The aim is the strain along [1-100] under uniaxial stress that brings the minimum direct gap of BN (P6_3/mmc) to 3.348 eV, within 0.007 eV. Calculations with GFN1-xTB in tblite answer this. Runs exist for -1.5, 0, +1.5 and +3 % and for no other setting.

Starting at −1.5 %, the result is 3.393 eV.

The value from the first run, made at an extreme setting, exceeds the target. The search therefore moves to the settings on one side, starting with 0 %, which gives 3.349 eV. This lies within tolerance, so the search stops after two runs.